This search looks for the pressure that brings the volume per atom of SiGeO4 (C2/m) to 8.83 Å³ within 0.01 Å³, using MACE 0.3.16 with MACE-MPA-0. Calculations are possible at 0, 1.5, 3 and 6 GPa, and at no other settings.

The first run, at 0 GPa, gives 8.88 Å³.

Running 1.5 GPa next gives 8.83 Å³. This setting was chosen because the value was too high and pressure lowers the volume per atom.

Since the value is within the tolerance, the workflow stops at this point.